Biaxial strain in the (0001) plane and the band gap of AlN (wurtzite)

The question addressed here is at which biaxial strain in the (0001) plane the band gap of AlN (wurtzite) comes to 4.79 eV, allowing a deviation of 0.02 eV. Calculations with r2SCAN, run in GPAW, are used to answer it. The crystal structures used here had already been relaxed with PBEsol before these calculations were run. The settings available for runs are -1, -0.5, 0, +0.5 and +1 %, and each run uses exactly one of them.

At 0 %, the starting point, the calculation yields 4.89 eV.

The result is too high, but one run cannot show which way the setting should change, so the next calculation is done at +0.5 %. It gives 4.79 eV.

That result lies close enough to the target of 4.79 eV, and no further runs were needed.